## Which of the films with (11-20) faces meets a target surface energy

Target: a surface energy of 0.44 J/m², within 0.06 J/m². Candidates: 11 films with (11-20) faces. Method: PBE in VASP, one candidate per run.

Earlier calculations give the mean nearest-neighbour distance of each candidate:

```
candidate           crystal structure   film  mean nearest-neighbour distance (Å)
Li2IrReO6(11-20)                  R-3  7.7 Å                                1.886
In2CS(11-20)                      R3m  5.8 Å                                2.264
Cd3SeS2(11-20)                   P3m1  6.4 Å                                2.534
TaMoN2(11-20)                P6_3/mmc  5.8 Å                                2.066
Ga4CdAs4Se(11-20)                 R3m  8.2 Å                                2.478
Zn2BeHg2Te5(11-20)                R3m  4.4 Å                                2.592
GaIr2Pb(11-20)                  P-6m2  7.9 Å                                2.554
Li2Zn(11-20)                      R3m  7.1 Å                                2.667
ScGaO3(11-20)                     R-3  5.2 Å                                1.938
AlWCN(11-20)                     P3m1  9.4 Å                                1.932
Cd2SeS(11-20)                    P3m1  8.6 Å                                2.548
```

In earlier results for films with (11-20) faces, those with a larger mean nearest-neighbour distance mostly have a lower surface energy. The choice of candidate follows this trend.

The first candidate is Cd2SeS(11-20), with a surface energy of 0.25 J/m².

Too low, so the search moves to a smaller mean nearest-neighbour distance and takes Ga4CdAs4Se(11-20) (2.478 Å), which yields 0.46 J/m².

The search ends here. This crystal meets the target of 0.44 J/m².